The task is to find, among 11 crystals with the Heusler structure, a crystal whose elastic constant C12 is 190.16 GPa, with a tolerance of 5.00 GPa. Each candidate is calculated in turn using PET-OMAD-S in UPET. Earlier calculations give the volume per atom for every candidate, as set out in the following table.

| candidate | volume per atom (Å³) |
|---|---|
| ZrAlCu2 | 14.7 |
| TiAlRu2 | 13.6 |
| MgAg2Au | 17.0 |
| TaGaNi2 | 12.9 |
| TiTaRu2 | 14.8 |
| ScInPd2 | 17.0 |
| LiAlAg2 | 15.2 |
| ZrInAu2 | 18.9 |
| Mg2ZnAg | 17.4 |
| ZrInNi2 | 15.1 |
| TaInNi2 | 14.2 |

For crystals with the Heusler structure, previous results indicate that the elastic constant C12 is mostly lower where the volume per atom is larger. The search makes use of this when choosing the next crystal. Starting with TiAlRu2, we obtain an elastic constant C12 of 136.26 GPa. The result is below the target. We therefore move to a smaller volume per atom and take TaGaNi2 (12.9 Å³), which gives 191.74 GPa. This crystal is therefore the one we were looking for, and no further candidates need checking.